This search looked for a crystal among 12 crystals of four elements whose density was 5.446 g/cm³ to within 0.300 g/cm³. Each candidate was calculated separately with PBE in VASP. For each candidate, the mean atomic mass was known beforehand:

```
candidate            mean atomic mass (u)
Nb3Ge2SnC2 (P3m1)                      71
La2AlNiO6 (P4/mmm)                     46
Ce2Al2SiGe (Imm2)                      72
La2FeCoO6 (P4/mmm)                     49
SiGeN2O (Cc)                           29
ZrSiGe2O8 (C2)                         33
Nb2CrWN2 (P4mm)                        75
CoNiPdRu (Pmmm)                        81
MgScTlAg (F-43m)                       95
Mg8Si2GeSn (I4/mmm)                    37
KNbCu2Se4 (Ama2)                       72
In3Au7Sn2Bi3 (P3m1)                   173
```

Among crystals of four elements, a higher mean atomic mass had mostly gone with a higher density in earlier results, and the choice was guided by this. Nb2CrWN2 was calculated first and gave 10.460 g/cm³. Being too high, the value called for a crystal with a lower mean atomic mass. SiGeN2O, at 29 u, was chosen and gave 3.650 g/cm³. The last two results, joined by a straight line, suggested a mean atomic mass of about 41 u. The next run was therefore for Mg8Si2GeSn, at 37 u, and gave 2.689 g/cm³. Against the rule of thumb, the value for Mg8Si2GeSn lay further from the target, so mean atomic mass was not all that counted. More candidates followed. To bring the value up toward the target, Ce2Al2SiGe was taken next for its higher mean atomic mass of 72 u. The result was 5.492 g/cm³. The tolerance was met with this crystal, and the search ended.